For GaP (zinc blende), we look for the biaxial strain in the plane normal to [001] giving a volume per atom of 20.00 Å³, accepting results within 0.04 Å³. The calculations use LDA in the unnamed plane-wave code. The permitted settings are fixed at -2.5, -2, -1.5, -1, -0.5, 0, +0.5, +1, +2 and +2.5 %, and no other values can be requested.

The search begins with a run at 0 %. The result is 19.59 Å³. At this point the result is too low. It is known that stretching a crystal usually gives it more volume, so the search moves to +2.5 %, obtaining 20.11 Å³. A linear estimate from the last two results puts the target at roughly +1.97 %, so the next run is at +2 %. It gives 20.01 Å³. The result is close enough to 20.00 Å³, and the search stops here after three runs.